At what biaxial strain in the (001) plane does the density of Be2GeSnAs4 (I-4) equal 4.79 g/cm³ to within 0.01 g/cm³? This is determined by PET-OMat-S calculations in UPET 0.3.1. Only the settings -1, 0, +1 and +2 % can be computed.

Run 1: at 0 %, result 4.90 g/cm³. It is known that stretching a crystal usually lowers its density. With the present value too high, the next run uses +1 % and gives 4.84 g/cm³.

The linear estimate based on the last two runs is +1.8 %. At +2 %, the nearest setting available, the result is 4.79 g/cm³. With this result the target of 4.79 g/cm³ is reached within the tolerance, and the search stops.